The search covers 9 crystals of space group I4/mmm and stops at one whose longitudinal speed of sound is 7.9 km/s, within 0.1 km/s. Calculations use PBEsol in the unnamed code, one candidate per run. For each candidate, the mean nearest-neighbour distance is already known from earlier calculations:

```
candidate    mean nearest-neighbour distance (Å)
MnFe2Pt5                                   2.703
NbPt8                                      2.738
Sc2PC2                                     1.929
Cr2Pd5Pt                                   2.713
HfCu2Si2                                   2.402
K2La2Si3O10                                1.935
ThAl8Cu4                                   2.633
AlFe7                                      2.409
Nb3Cu2                                     2.661
```

Earlier results for crystals of space group I4/mmm show that those with a larger mean nearest-neighbour distance mostly have a lower longitudinal speed of sound. The search uses this to choose the next candidate. For MnFe2Pt5, the first candidate, the result is 4.6 km/s. The result lies below the target. Next is Sc2PC2, whose mean nearest-neighbour distance of 1.929 Å is smaller, and the calculation gives 8.8 km/s. To lower the result, the search moves to a larger mean nearest-neighbour distance, choosing K2La2Si3O10 (1.935 Å). Its result is 6.5 km/s. The search ends without a match. Based on the results so far and the rule that guided the search, the wanted crystal should have a mean nearest-neighbour distance between 1.929 Å and 1.935 Å, but none of the untried candidates falls in this range. The closest result came from Sc2PC2, with 8.8 km/s.